### A survey of crystals that contain manganese for a chosen magnetocrystalline anisotropy energy

Which of 11 crystals that contain manganese has a magnetocrystalline anisotropy energy of -0.086 meV/atom, within 0.007 meV/atom? The magnetocrystalline anisotropy energy is determined for one candidate at a time with the unnamed code using PBEsol. Previous calculations have established the orbital moment of the most magnetic element for each candidate, and the table that follows gathers these results.

| candidate | structure | orbital moment of the most magnetic element (μB) |
|---|---|---|
| MnN | I4/mmm | -0.0032 |
| MnAlNiRh | Pmmm | 0.0173 |
| MnAlNiIr | Pmmm | 0.0307 |
| Mn3Sn | P6_3/mmc | 0.0220 |
| MnZnNiRh | Pmmm | 0.0169 |
| MnInPd2 | Heusler | 0.0135 |
| Mn3Ge | P6_3/mmc | 0.0144 |
| La2MnCdO6 | R-3 | -0.0273 |
| MnGaNiRh | Pmmm | 0.0184 |
| MnB2 | P6/mmm | 0.0075 |
| Mn3Si | P6_3/mmc | 0.0155 |

Earlier results for crystals that contain manganese show that those with a higher orbital moment of the most magnetic element mostly have a lower magnetocrystalline anisotropy energy, and this trend guided the choice of candidates.

1. MnB2 is taken as the first candidate and yields -0.023 meV/atom.
2. As the result exceeds the target, the search turns to a crystal with a higher orbital moment of the most magnetic element, namely MnInPd2 (0.0135 μB), and obtains 0.000 meV/atom.
3. Against expectation, MnInPd2 takes the search further from the target, showing that the orbital moment of the most magnetic element does not account for everything. Because the last value is too high, MnGaNiRh is chosen next for its higher orbital moment of the most magnetic element of 0.0184 μB, yielding -0.121 meV/atom.
4. A straight line through the last two results puts the target at an orbital moment of the most magnetic element of about 0.0170 μB. Of the remaining candidates, MnZnNiRh comes nearest with 0.0169 μB, and it gives -0.028 meV/atom.
5. Too high a result leads next to MnAlNiRh, whose orbital moment of the most magnetic element of 0.0173 μB is higher, and the calculation gives -0.091 meV/atom.

The crystal thus satisfies the requirement, and the search concluded after five runs.